I looked for a crystal among 13 films with (111) faces with a work function of 5.3 eV, within 0.1 eV, calculating the work function for one candidate at a time with LDA in GPAW 26.7.0.

Earlier calculations provide the mean nearest-neighbour distance for each candidate, as listed in the following table.

| candidate | crystal structure | film | mean nearest-neighbour distance (Å) |
|---|---|---|---|
| CoSi2(111) | fluorite | 6.1 Å | 2.264 |
| Mg3Cd(111) | – | 8 Å, Cd at the surface | 3.051 |
| Mg9CdAg2(111) | – | 8 Å, Ag at the surface | 2.981 |
| Te(111) | Pm-3m | 14.5 Å | 3.034 |
| Ir3Si4Ge2(111) | – | 10 Å, Ge at the surface | 2.423 |
| Al(111) | fcc | 9.3 Å | 2.813 |
| Li3Sb(111) | Cu3Au type | 9.5 Å | 2.847 |
| IrSi2(111) | – | 10 Å, Si at the surface | 2.415 |
| Mg9CdHg2(111) | – | 8 Å, Hg at the surface | 3.021 |
| Al3Co(111) | Cu3Au type | 10.8 Å | 2.533 |
| LiCd(111) | Fd-3m | 11.2 Å | 2.737 |
| MnPt3(111) | Cu3Au type | 8.9 Å | 2.669 |
| Mg9CdBi2(111) | – | 8 Å, Bi at the surface | 3.051 |

In earlier results for films with (111) faces, the ones whose mean nearest-neighbour distance is larger mostly have a work function that is smaller. This trend, which I apply only within films with (111) faces, guided the choice.

Starting with Mg9CdHg2(111), I obtain 4.0 eV. The value is below the target. Moving to a smaller mean nearest-neighbour distance, I calculated Al3Co(111), whose mean nearest-neighbour distance is 2.533 Å, and found 4.4 eV. Since the result falls short of the target, the next candidate has a smaller mean nearest-neighbour distance. I took CoSi2(111) (2.264 Å) and obtained 5.3 eV. This crystal is therefore the one I was looking for.